The mean nearest-neighbour distance of Ru2AsS (Pmm2) was calculated with CP2K at the PBEsol level for several values of the pressure, until a value of 2.3767 Å was reached within 0.0020 Å. The search is limited to the values 0, 5, 10 and 15 GPa, at which calculations can be performed.

A first run at 15 GPa gave 2.3663 Å. The value obtained so far was too low. Since pressure usually brings the atoms closer together, the search moved to 10 GPa, which gave 2.3766 Å. Agreement within the tolerance was thereby reached after two runs, and the search was ended.